The maximum atomic spin moment of YNb3Mn3Ge6 (P6mm) depends on the biaxial strain in the (0001) plane. Target: 2.041 μB, tolerance 0.004 μB. Each run is a PBEsol calculation in VASP. The run grid is fixed at -1.6, -0.8, 0, +0.8 and +1.6 %. Points between these settings cannot be run.

Run 1 at 0 % gives 2.084 μB.

Too high, and one point cannot show the trend. Second run at -1.6 %: 2.043 μB.

The target was 2.041 μB. This result is within the tolerance, so the search stops.